# Selecting from crystals of space group C2/m by formation energy

We search 10 crystals of space group C2/m for one with a formation energy of -1.88 eV/atom (to within 0.04 eV/atom), calculating candidates one by one with RPA@r2SCAN in VASP. The crystal structures were relaxed beforehand with HSE06.

The table below gives the known mean atomic mass of every candidate.

```
candidate     mean atomic mass (u)
Sr2AgAuO4                     68.0
LaAlAu2O4                     78.0
Mg2TiGeO6                     26.5
Mg2GeSnO6                     33.6
LaAlCu2O4                     44.6
Mg2SiGeO6                     24.5
Li2LaAlO4                     30.5
SiO2                          20.0
Al2GaInCu4O8                  38.8
LaGaAu2O4                     83.3
```

Earlier results for crystals of space group C2/m show that those with a higher mean atomic mass mostly have a higher formation energy, which guides our choice among them.

1. Starting with Mg2TiGeO6, we obtain a formation energy of -2.68 eV/atom.
2. Since the value falls short, we try Sr2AgAuO4, whose mean atomic mass is higher at 68.0 u. It gives -1.68 eV/atom.
3. The value is above the target. The next candidate should have a lower mean atomic mass. Al2GaInCu4O8 has 38.8 u, and it gives -1.88 eV/atom.

This crystal is the one we were looking for, and the search ends here after three runs.